### Tuning the lattice parameter a of In3Au3Sb2N2 (P4mm) by pressure

The aim is to determine at which pressure the lattice parameter a of In3Au3Sb2N2 (P4mm) reaches 4.2919 Å, within 0.0010 Å. This is addressed with calculations at the PBEsol level in VASP. Calculations are available only at 0, 0.5, 1 and 2 GPa.

The search begins at 0 GPa, where the result is 4.3035 Å. So far the result is too high. It is known that pressure usually shortens the lattice parameters. The search therefore moves to 0.5 GPa, and the result there is 4.2977 Å. A linear estimate from the last two runs places the target at about 1.00 GPa. The run is made at 1 GPa, the nearest available setting, and gives 4.2918 Å. The value is thus close enough to the target of 4.2919 Å, and the search concludes.